### Searching over the biaxial strain in the (0001) plane for a target minimum direct gap in AlGaIn2O6 (P-6m2)

In this example we ask at which biaxial strain in the (0001) plane the minimum direct gap of AlGaIn2O6 (P-6m2) reaches 3.869 eV, within 0.010 eV. We answer the question with calculations using HSE06@PBE in GPAW. The geometry of each crystal was fixed in advance by a relaxation with PBEsol. Only the settings -2.25, -1.5, -0.75 and 0 % are available for the calculations.

The first run, at 0 %, gives 3.808 eV. With the first run at an end of the range and its result too low, the remaining candidates lie on one side. -1.5 % is run next and gives 3.946 eV. If we draw a straight line through the last two runs, it meets the target at roughly -0.66 %. We therefore take the nearest available setting, -0.75 %, and obtain 3.876 eV. This is within the tolerance of the target, so the search ends here after three runs.